The task: find one of 11 crystals that contain nitrogen whose static permittivity is 11.1, within 1.0. We calculate candidates one by one with PBEsol in the unnamed code.

Earlier work gives us the band gap for all candidates. The table collects them.

```
candidate   structure  band gap (eV)
B3PC6N2            P1            1.6
Al2BN3           P3m1            4.3
ScAlN2            R3m            2.9
MgCN2            R-3m            3.7
Zr3Ge3N8         R-3m            1.1
CdCN2            R-3m            2.3
Sc2AlIn2N5       R-3m            1.4
Sc4InN5          R-3m            0.4
Y3Al3In2N8         Cm            1.2
YScAlGaN4          Pm            1.8
ZnCN2            R-3m            2.0
```

For crystals that contain nitrogen, earlier results link the two properties: when the band gap is larger, the static permittivity is mostly lower. We choose candidates with this in mind. Candidate one is Zr3Ge3N8. The calculation gives 32.5. Too high. ScAlN2 has a larger band gap, 2.9 eV. Its result is 11.2. So this crystal is the one we want. The search ends.